## Finding the share of Sb replaced by P that gives GaSb (zinc blende) the wanted transverse speed of sound

Calculations with PET-OMat-S in UPET were used to determine the share of Sb replaced by P for which GaSb (zinc blende) reaches a transverse speed of sound of 2.93 km/s, within 0.06 km/s. Calculations are available only at 0, 25, 50, 75 and 100 %, so the answer is limited to these settings.

At 25 %, the starting point, the result is 2.46 km/s. That falls short of the target. To learn which way to move, we ran a second calculation at 0 %, with a result of 2.38 km/s.

Moving the wrong way, the result called for a run on the other side, at 50 %, which yields 2.75 km/s. By a linear estimate from the last two results the target lies near 74 %, so the next run was at 75 %, the closest available, giving 3.03 km/s. No setting meets the tolerance. The target of 2.93 km/s lies between the results at the neighbouring settings 50 % and 75 %, but neither is close enough. The nearest is 75 %, with 3.03 km/s, and a straight line between the two results reaches the target at about 66 %.

A complete list of these runs, in the order in which they were made, is given in the table that follows.

```
share replaced (%)  transverse speed of sound (km/s)
25                                              2.46
0                                               2.38
50                                              2.75
75                                              3.03
```